Among 14 crystals that contain cobalt, one with a volume per atom of 10.6 Å³, within 0.2 Å³, is sought. Calculations use MACE-MPA-0 in MACE, one candidate per run.

The candidates, with their known mean atomic mass:

| candidate | mean atomic mass (u) |
|---|---|
| MgCo6P4 (P-6m2) | 45.6 |
| Co2RuSi6 (P-3m1) | 43.0 |
| CeYCo6B4 (P6/mmm) | 52.2 |
| CoCu2AuSn4 (P2/m) | 107.2 |
| CoNi2Cu (P2/m) | 60.0 |
| TiCoSi (Pnma) | 45.0 |
| CoH2SeO5 (C2/c) | 24.4 |
| Ta7Co6 (R-3m) | 124.6 |
| MgCo3C (Pm-3m) | 42.6 |
| Al2Ga3Co5 (R-3m) | 55.8 |
| MgTiCo6C2 (P4/mmm) | 45.0 |
| CoNiCu (Cm) | 60.4 |
| CoWMo2Si8 (Immm) | 54.9 |
| Mg3ZnCoO5 (Imm2) | 27.7 |

In earlier results for crystals that contain cobalt, the mean atomic mass and the volume per atom mostly rise together. A candidate with a higher mean atomic mass is therefore expected to have a larger volume per atom.

Candidate one, CoNi2Cu, yields 11.2 Å³. The result is above target. Next is CoWMo2Si8, with a lower mean atomic mass of 54.9 u, giving 13.2 Å³. The result for CoWMo2Si8 moved away from the target, against the rule of thumb. Mean atomic mass is not the only factor. To bring the value down, Mg3ZnCoO5 (mean atomic mass 27.7 u, so lower) is tried: 9.9 Å³. The value is too low. MgCo3C, whose mean atomic mass is higher at 42.6 u, gives 10.7 Å³. With this result inside the tolerance, this crystal is the answer. The search ends.